The question was which pressure brings the minimum direct gap of GaAgH4O4 (P2/m) to 1.576 eV, give or take 0.008 eV. I answered it with r2SCAN+D3(BJ) runs in VASP. The structures were relaxed first, with PBE+D3(BJ). These calculations used them as they were. We can only run it at 0, 1, 2 and 3 GPa.

At 0 GPa, the result was 1.464 eV. Since the first setting sits at the edge of the range and fell short, only one direction is open. I ran 2 GPa next. The result is 1.571 eV. This lies within the tolerance of the target. The search took two runs.